Finding the share of S replaced by Te at which AlAgS2 (P3m1) reaches a target gap between filled and empty levels

At which share of S replaced by Te does the gap between filled and empty levels of AlAgS2 (P3m1) reach 2.222 eV, within 0.040 eV? Calculations with SCAN+rVV10 in VASP 6.6.1 should answer this. Relaxation of the structures was done separately, with HSE06. Calculations can be done at 0, 2.78, 5.56 and 12.5 % and at no other setting.

A first run at 5.56 % comes out at 1.791 eV. That is too low. One run alone does not tell which way to go, so the next is at 0 %. It gives 2.229 eV. That matches 2.222 eV within the tolerance, so no more runs are needed.